Among 11 crystals that contain phosphorus, we want one whose volume per atom is 22.46 Å³, within 0.40 Å³. The volume per atom is calculated for each candidate in turn, with PBE in VASP 6.6.1.

We already have the mean atomic mass for all candidates, as shown in the table.

| candidate | structure | mean atomic mass (u) |
|---|---|---|
| CsPbP2 | P4/mmm | 100.51 |
| Al4B3P | P-6m2 | 21.42 |
| LiPS3 | P-6c2 | 26.82 |
| AlGa2InB4P8 | P1 | 35.77 |
| CsTaAlP3 | P-6m2 | 72.29 |
| Ge3P5 | Pm-3m | 46.59 |
| AlInTl2B4Sb4P4 | P1 | 75.30 |
| Ga2AsP | P-4m2 | 61.34 |
| SiP5 | P4/mmm | 30.49 |
| GaSnP | P6mm | 73.14 |
| PC2 | P6_3/mmc | 18.33 |

For crystals that contain phosphorus, earlier results point to a trend: the mean atomic mass and the volume per atom mostly rise together. So a higher mean atomic mass suggests a larger volume per atom, and we pick accordingly.

Starting with Al4B3P, we get a volume per atom of 12.21 Å³. The result is below target, so a higher mean atomic mass is called for. CsTaAlP3 has 72.29 u and comes out at 22.28 Å³. That matches the target of 22.46 Å³, and the search ends with this crystal.